For BAsO4 (I-4), the biaxial strain in the (001) plane was sought at which the volume per atom equalled 11.682 Å³ to within 0.010 Å³. The runs used PBE+D3(BJ) in GPAW. Runs were possible only at the following settings: 0, +0.5, +1 and +1.5 %.

A first calculation was made at 0 %. The result was 11.556 Å³.

At this point the result was too low. It is known that stretching a crystal usually gives it more volume. The search therefore moved to +0.5 %, which gave 11.621 Å³.

From the last two runs, a linear estimate placed the target near +0.97 %. The nearest available setting, +1 %, gave 11.686 Å³.

This met the tolerance, and no further runs were needed. In total, three runs were made.